The share of Li replaced by K is sought at which the volume per atom of LiBr (rock salt) comes to 29.162 Å³ (tolerance 0.800 Å³). Method: PBE+D3 in SIESTA 5.4.2. Runs can be made at 0, 25, 50, 75 and 100 % only.

Start at 0 %, which gives 20.043 Å³. With the extreme setting the value is too low, which leaves settings on one side only. 25 % comes next and gives 25.261 Å³. A straight line through the last two runs reaches the target near 44 %. The nearest available setting, 50 %, gives 29.587 Å³. The target of 29.162 Å³ is met within the tolerance, and the search stops here.